The question is which of 12 crystals that contain silicon has an effective electron mass of 0.88 mₑ, to within 0.03 mₑ. The effective electron mass is calculated for one candidate at a time with PBEsol in VASP.

The table below gives the minimum direct gap of every candidate, taken from earlier calculations.

```
candidate        structure  minimum direct gap (eV)
Sc2Si2O7             Fd-3m                      3.9
Ag4SiGeS6               P1                      0.7
Ba2SiGeF12            C2/m                      6.0
SiS2                    C2                      2.4
SiSn           zinc blende                      0.6
Nb2Co2SiGe           P-4m2                      1.2
Ba4AlGa3Si4H4         P3m1                      1.0
Si3SnO8               Pmmm                      3.0
Ag2SiF6              Fm-3m                      2.5
HfSi4GeO12              C2                      4.8
HfSi2N4               Imma                      0.5
La2Si2O7             Fd-3m                      4.1
```

Among crystals that contain silicon, a larger minimum direct gap has mostly gone with a larger effective electron mass in earlier results. The search uses this as a guide.

1. The calculation for Ba4AlGa3Si4H4, the first candidate, gives 0.30 mₑ.
2. As the result is below the target, the next candidate should have a larger minimum direct gap. Si3SnO8, at 3.0 eV, comes out at 0.35 mₑ.
3. That is too low, so a crystal with a larger minimum direct gap is next: HfSi4GeO12, whose minimum direct gap is 4.8 eV. It gives 0.60 mₑ.
4. Too low. Moving to a larger minimum direct gap, we try Ba2SiGeF12 (6.0 eV), which gives 0.90 mₑ.

That matches the target of 0.88 mₑ. Search closed after four runs.